**Crystals of four elements screened by maximum zone-centre phonon frequency without LO shift**

The aim is to find, among 10 crystals of four elements, one with a maximum zone-centre phonon frequency without LO shift of 934.6 cm⁻¹, within 20.0 cm⁻¹. Candidates are calculated one after another with PBEsol in VASP.

Previous calculations provide the mean nearest-neighbour distance for all candidates:

| candidate | structure | mean nearest-neighbour distance (Å) |
|---|---|---|
| ZrTiPb2O6 | Imm2 | 2.035 |
| Cu3TeS3Cl | R3m | 2.294 |
| MgZn2Cd3S6 | P3m1 | 2.410 |
| KLaTi2O6 | Amm2 | 2.086 |
| CaInAsO | P6_3mc | 2.290 |
| KGaGeO4 | P6_3 | 1.928 |
| ZrTiNbN3 | I4mm | 2.131 |
| B5SbAs2P2 | Imm2 | 2.042 |
| Sr2TaBiO6 | Pmm2 | 2.089 |
| HgPb3Te3Se | Amm2 | 2.900 |

For crystals of four elements, earlier results show that the maximum zone-centre phonon frequency without LO shift is mostly lower where the mean nearest-neighbour distance is larger. This helps in choosing which candidate to try.

The first candidate is Cu3TeS3Cl. Its maximum zone-centre phonon frequency without LO shift comes out as 351.8 cm⁻¹. The value lies below the target, so the next candidate needs a smaller mean nearest-neighbour distance. KGaGeO4, with 1.928 Å, gives 939.5 cm⁻¹. The result meets the target value 934.6 cm⁻¹. This crystal is the one sought, found after two runs.